Finding the biaxial strain in the plane normal to [001] that gives HgS (P3_221) a target band gap

We want the band gap of HgS (P3_221) to come to 1.74 eV, give or take 0.01 eV, and we look for the biaxial strain in the plane normal to [001] that does this. Each run is a PBE calculation in the unnamed plane-wave code. Our choice is restricted to -1.69, 0, +0.64 and +1.21 %, because these are the only settings at which a run can be done.

At 0 %, the starting point, the result is 1.83 eV.

Since the result is too high and one run gives no direction, we add a run at +1.21 %. It gives 1.89 eV.

The linear estimate from the two latest results is about -1.82 %. The closest setting to that is -1.69 %, which gives 1.73 eV.

That is within the tolerance, and the search ends here.